### Strain normal to the plane of ZrHfAl4C5 (R3m) as a function of biaxial strain in the (0001) plane

Calculations with PBE in VASP were used to find the biaxial strain in the (0001) plane giving ZrHfAl4C5 (R3m) a strain normal to the plane of 0.533 %, within 0.070 %. No runs were possible between or beyond the listed settings, which were -1.6, -0.8, +0.8 and +1.6 %.

The search began at +1.6 %, which gave −0.673 %. Because a crystal that is stretched in a plane usually gets thinner across it and the value so far was too low, the setting +0.8 % was tried next. It gave −0.341 %. A linear estimate from the last two runs put the target at about −1.31 %. The run was made at −1.6 %, the nearest available, and gave 0.681 %. The target lay between the results at −1.6 % and +0.8 %, so the next run was made at −0.8 %, between the two. It gave 0.337 %. The search stopped here with no setting inside the tolerance. The target, 0.533 %, lay between the results of the adjacent settings −1.6 % and −0.8 %, and neither was within the tolerance. Of the two, −1.6 % was closer, with 0.681 %. A straight line between the results met the target at about −1.26 %.